# Finding the pressure that gives Pb2TeSe (P4/mmm) the mean nearest-neighbour distance we want

I searched for the pressure at which the mean nearest-neighbour distance of Pb2TeSe (P4/mmm) is 3.13 Å, give or take 0.01 Å, using PBE in GPAW 26.7.0. Only 0, 1, 2 and 3 GPa are available as settings for these runs.

The first run, at 0 GPa, gave 3.20 Å. With the current value too high, and given that pressure usually brings the atoms closer together, the sensible next step was 2 GPa. It produced 3.15 Å.

Going by a straight line through the last two points, about 2.8 GPa should hit the target. The nearest setting, 3 GPa, gave 3.13 Å. This lands close enough to the target of 3.13 Å, and the search ended after three runs.